**Selecting from crystals that contain calcium by elastic constant C13**

Goal: an elastic constant C13 of 77.77 GPa (tolerance 4.00 GPa) among 9 crystals that contain calcium. Method: SevenNet-l3i5+D3(BJ) in SevenNet, one candidate per run. For each candidate, the formation energy from earlier calculations is as follows.

```
candidate	structure	formation energy (eV/atom)
BaCaSn2O6	P4/mmm	-2.2523
Sr2Ca2BiSbO	I4mm	-1.6723
CaPb2I6	P3m1	-1.2631
CaLiGaAs2	P3m1	-0.7952
Ca2I3Br	P3m1	-2.0213
Ca4PdS6	R-3c	-1.6498
Ca2TiSiO6	P4/mmm	-3.0520
Ca2TaAlO6	P4/mmm	-3.0811
CaIn2Te4	I-4	-0.5868
```

For crystals that contain calcium, earlier results show that a higher formation energy mostly goes with a lower elastic constant C13, and I choose the next candidate on that basis.

My first calculation was for Ca4PdS6. It gave 37.91 GPa. The result is below the target. Next came Ca2I3Br, with a lower formation energy of −2.0213 eV/atom, which gave 7.91 GPa. The result for Ca2I3Br moved away from the target, against the rule of thumb, so formation energy alone does not settle the matter. I continued the search. To bring the value up, I picked Ca2TiSiO6, with a lower formation energy (−3.0520 eV/atom), and got 152.62 GPa. A straight line through the last two results puts the target at a formation energy of about −2.5189 eV/atom. Of the remaining candidates, BaCaSn2O6 comes nearest (−2.2523 eV/atom), and it gave 76.49 GPa. That matches the target of 77.77 GPa within the tolerance, so this is the crystal I was after.